**Finding the pressure at which KF (rock salt) reaches a target maximum zone-centre phonon frequency without LO shift**

For KF (rock salt), which pressure brings the maximum zone-centre phonon frequency without LO shift to 276 cm⁻¹, within 6 cm⁻¹? We calculate it with AM05, using SIESTA 5.4.2. Only 0, 5, 10 and 15 GPa are possible settings for a run here.

The first calculation is at 15 GPa, and it gives 300 cm⁻¹. The first run used an end of the available range and gave a value above the target. Only settings on one side remain, so 5 GPa is run next. It gives 235 cm⁻¹.

A straight line through the last two runs reaches the target at about 11.3 GPa. The nearest available setting is 10 GPa, and it gives 275 cm⁻¹. That is inside the tolerance. No further runs are needed.